This experiment searches 13 crystals of space group Fd-3m for a volume per atom of 8.74 Å³, with a tolerance of 0.90 Å³. The volume per atom of each candidate is obtained separately with PBEsol in VASP.

Already available for all candidates is the mean atomic mass, tabulated below.

```
candidate  mean atomic mass (u)
CsGa                        101
Ti2C                         36
La2Hf2O7                     68
NaAg                         65
NaTl                        114
Y2Ti2O7                      35
As2O3                        40
Co                           59
KZn                          52
Sb2O3                        58
RbZn                         75
TiS2                         37
Si3N4                        20
```

Among crystals of space group Fd-3m, earlier calculations indicate that a higher mean atomic mass usually goes with a larger volume per atom, and the search is guided accordingly.

1. Candidate 1: RbZn. Result: 33.85 Å³.
2. Above target. Next: Y2Ti2O7, lower mean atomic mass (35 u). Result: 11.52 Å³.
3. Since the value lies above the target, Si3N4 is chosen for its lower mean atomic mass of 20 u. Its result is 8.30 Å³.

This crystal meets the target of 8.74 Å³, which concludes the search after three runs.